The lattice parameter a of YCd3 (Fm-3m) should reach 7.1082 Å, within 0.0070 Å. The pressure needed for this is found by optB88-vdW calculations in CP2K 2026.2. Calculations are available only at 0, 1, 2, 3 and 4 GPa.

Starting at 0 GPa, the result is 7.2119 Å. The value so far is too high. Since pressure usually shortens the lattice parameters, the next setting is 1 GPa, which gives 7.1733 Å. The last two runs, joined by a straight line, point to about 2.7 GPa. The nearest setting, 3 GPa, gives 7.1044 Å. This satisfies the target within tolerance, and the search ends.